At which biaxial strain in the (001) plane does the in-plane stress of Ta3W2C5 (I4/mmm) reach -7.22 GPa, within 1.00 GPa? This was determined by PBE calculations in VASP. The available settings are limited to -1.6, -0.8, +0.8 and +1.6 %.

A first calculation at +1.6 % gives a value of 11.90 GPa. So far the value is too high. It is known that more stretching needs more tensile stress. The search therefore continues with -0.8 %, and the result is -7.08 GPa. This agrees with the target of -7.22 GPa within the tolerance, and the search ends after two runs.